Using PBEsol in SIESTA, I searched for the strain along [100] under uniaxial stress at which W3MoO12 (Cm) has a minimum direct gap of 0.836 eV, with a tolerance of 0.030 eV. All structures had first been relaxed with r2SCAN, and these relaxed structures were then used for the calculations. It should be said that runs could only be carried out at -2.4, -1.2, 0, +1.2 and +2.4 %, and no intermediate settings were considered.

The search began with a run at −1.2 %, giving 0.938 eV.

The value is above the target, but with only one result the direction is unclear, so I tried +1.2 % next, which gives 1.174 eV.

A straight line through the last two runs reaches the target at about −2.2 %. The nearest available setting is −2.4 %, which gives 0.842 eV.

This lies close enough to the target of 0.836 eV, and the search was therefore stopped after three runs.